**Screening films with (010) faces by electron affinity**

The task: find one of 11 films with (010) faces whose electron affinity is 3.44 eV, within 0.09 eV. We calculate candidates one by one with PBE in SIESTA 5.4.2. PBEsol provides the relaxed structures. The calculations here start from them. Earlier calculations give the band gap of each candidate. The table lists them.

```
candidate,crystal structure,film,band gap (eV)
BaSrZn2S2O2(010),Amm2,9.6 Å,2.3
PtI2(010),P2_1/c,12.8 Å,0.4
GaInAs2(010),Cm,10.4 Å,0.9
Al6SbAs3P2(010),Cm,12.1 Å,0.7
Ga3InAs4(010),Cm,6.1 Å,0.9
AlGaAsP(010),Pmc2_1,6.8 Å,1.2
Sc2InN3(010),Immm,6.8 Å,1.2
La3YO6(010),Cm,7.7 Å,3.4
Ge4Te2SeS(010),Cm,4.0 Å,0.6
YNbO4(010),C2/c,16.4 Å,3.2
AlGaIn2As4(010),Cm,4.2 Å,1.7
```

For films with (010) faces, earlier results link the two properties: when the band gap is larger, the electron affinity is mostly smaller. We choose candidates with this in mind.

The search begins with La3YO6(010), at an electron affinity of 0.55 eV. Too low. Ga3InAs4(010) has a smaller band gap, 0.9 eV. Its result is 4.28 eV. The linear estimate gives a band gap of about 1.5 eV. Of the crystals left, AlGaIn2As4(010) lies nearest, at 1.7 eV. We get 3.41 eV. So this crystal is the one we want. The search ends.